The question here is which of 13 cadmium-doped crystals has a change in volume per atom of 2.8 %, within 0.1 %. The change in volume per atom is calculated for one candidate at a time with PBEsol in Quantum ESPRESSO. As a starting point, the workflow draws on earlier calculations of the distance to the site's neighbours, listed here for every candidate.

```
candidate	crystal structure	defect	mean distance to neighbours (Å)
LaMgNi4	F-43m	Cd-doped, cell of 24 atoms	2.959
TlS	I4/mcm	Cd-doped, cell of 32 atoms	2.572
ScAlN2	P-3m1	Cd-doped, cell of 48 atoms	2.242
Ni	fcc	Cd-doped, cell of 27 atoms	2.529
ScGa2InO6	P-3m1	Cd-doped, cell of 30 atoms	2.127
Ag5Au	P-3m1	Cd-doped, cell of 24 atoms	2.886
LaScAl4	Pmma	Cd-doped, cell of 24 atoms	2.761
GaInCu2Se4	I-4	Cd-doped, cell of 32 atoms	2.603
LaYO3	P3m1	Cd-doped, cell of 30 atoms	2.259
AlF3	R-3c	Cd-doped, cell of 32 atoms	2.089
ScAl3N4	P3m1	Cd-doped, cell of 32 atoms	2.179
Ti4C3	R-3m	Cd-doped, cell of 28 atoms	2.348
Al10WMo	P312	Cd-doped, cell of 36 atoms	2.827
```

For cadmium-doped crystals, a larger distance to the site's neighbours has mostly been found together with a smaller change in volume per atom in earlier results. The search uses this to decide which candidate to calculate next. Beginning with Cd-doped GaInCu2Se4, the workflow obtains a change in volume per atom of 1.1 %. The result falls short of the target, so the search moves to Cd-doped LaYO3, whose distance to the site's neighbours of 2.259 Å is smaller. It gives 0.5 %. For Cd-doped LaYO3 the value moved away from the target, which the rule of thumb did not predict. The distance to the site's neighbours therefore does not decide the outcome alone, and the search continues. Since the result lies below the target, a crystal with a smaller distance to the site's neighbours is taken next: Cd-doped AlF3, at 2.089 Å, which gives 3.3 %. A straight line through the last two results puts the target at a distance to the site's neighbours of about 2.119 Å. Of the remaining candidates, Cd-doped ScGa2InO6 comes closest with 2.127 Å, and it gives 3.0 %. Since the result lies above the target, a crystal with a larger distance to the site's neighbours is taken next: Cd-doped ScAl3N4, at 2.179 Å, which gives 2.8 %. Since the result lies within the tolerance around the target of 2.8 %, this crystal is the one sought, and the search is complete.